The goal is to find the biaxial strain in the (111) plane at which the band gap for NaBr (rock salt) comes to 4.062 eV, within 0.001 eV. I ran PBE calculations in Quantum ESPRESSO at several settings. For reference, the setup only allows runs at -1.5, -0.75, 0, +0.75 and +1.5 %.

I started at 0 % and got 4.056 eV.

The value is below the target, but a single run doesn't show the direction. A second run at +1.5 % gives 3.938 eV.

Since the step went the wrong way, I tried -1.5 % on the other side instead, which gives 4.065 eV.

The results at -1.5 % and 0 % bracket the target. Running at -0.75 %, between the two, gives 4.062 eV.

Good enough, as it's inside the tolerance, and the search ends there.